I want to find, among 12 crystals that contain bismuth, one with a band gap of 0.670 eV, within 0.100 eV. I compute the candidates one after another with HSE06@PBE in GPAW. I took the crystal structures from a previous relaxation with r2SCAN+D3(BJ). The candidates and their known mean atomic masses:

\begin{tabular}{lrr}
\hline
candidate & structure & mean atomic mass (u) \\
\hline
BiSeI & Pnma & 138 \\
BiF5 & P6\_3/mmc & 51 \\
BiBr3 & P6\_322 & 112 \\
Bi5AsTe5Se4 & P3m1 & 138 \\
BiBrO & P4/nmm & 102 \\
BiBrO & Pnma & 102 \\
BiTe2 & C2/m & 155 \\
Na2Bi2SO3 & Imm2 & 68 \\
Bi2SeO5 & Aem2 & 72 \\
Bi4S4I3Cl & Pm & 115 \\
Bi2S3 & C2/m & 103 \\
LuBiS2O & P4/nmm & 93 \\
\hline
\end{tabular}

Among crystals that contain bismuth, a higher mean atomic mass has mostly gone with a smaller band gap in earlier results. I let this guide my choice.

1. I start with BiBrO (P4/nmm). Its band gap comes out as 3.031 eV.
2. Too high. The next candidate has a higher mean atomic mass: BiSeI (138 u). The result is 2.180 eV.
3. The last value is too high. I continue with BiTe2, whose mean atomic mass of 155 u is higher, and get 0.707 eV.

This crystal is the one I was looking for, so the search ends here.